There are 11 crystals of space group R3 that contain oxygen to choose from. We want one with a band gap of 2.0 eV, give or take 0.1 eV. We calculate one candidate at a time with TPSS in VASP 6.6.1. The structures used here come from an earlier relaxation with PBE.

We already know the mean atomic mass for all candidates. The table shows these values.

<table>
<tr><th>candidate</th><th>mean atomic mass (u)</th></tr>
<tr><td>ScIn3O6</td><td>49</td></tr>
<tr><td>Ti2AgSbO6</td><td>42</td></tr>
<tr><td>Li2TaAsO6</td><td>37</td></tr>
<tr><td>SrMnFeBiO6</td><td>50</td></tr>
<tr><td>CrFe3O6</td><td>32</td></tr>
<tr><td>Al3InO6</td><td>29</td></tr>
<tr><td>HfZn2PbO6</td><td>61</td></tr>
<tr><td>V2AgSbO6</td><td>43</td></tr>
<tr><td>Li2TaPO6</td><td>32</td></tr>
<tr><td>Li2TaSbO6</td><td>41</td></tr>
<tr><td>ScAl2GaO6</td><td>26</td></tr>
</table>

For crystals of space group R3 that contain oxygen, earlier results show that the mean atomic mass and the band gap mostly move in opposite ways. So a higher mean atomic mass points to a smaller band gap. I chose candidates with this in mind.

1. The first candidate is SrMnFeBiO6. Its band gap comes out as 0.3 eV.
2. Since the result is too low, we look for a lower mean atomic mass. Li2TaAsO6 has 37 u. Its result is 2.8 eV.
3. From the last two results, a straight line suggests a mean atomic mass near 41 u. We take Li2TaSbO6, whose mean atomic mass is 41 u. The result is 3.1 eV.
4. The result for Li2TaSbO6 moved away from the target. This goes against the rule of thumb. So mean atomic mass is not all that counts. We continue the search. Since the result is too high, we look for a higher mean atomic mass. ScIn3O6 has 49 u. Its result is 2.1 eV.

This is within the tolerance of the target. So this is the crystal we were looking for.